**Setting the share of S replaced by Te for a given lattice parameter a of WMoS4 (single layer)**

This page records a search for the share of S replaced by Te that gives WMoS4 (single layer) a lattice parameter a of 3.350 Å, within 0.020 Å. All runs were made with PBE in VASP 6.6.1. Runs can be performed at the following settings only: 0, 25, 50, 75 and 100 %.

A first run at 0 % gives 3.186 Å. Too low a value was returned by the first run, made at an extreme setting. This left settings on a single side, of which 25 % was taken next. It gave 3.272 Å. A straight line through the last two runs reaches the target at about 48 %. The nearest available setting, 50 %, gives 3.363 Å. The target of 3.350 Å is reached within the tolerance. No further settings were tried.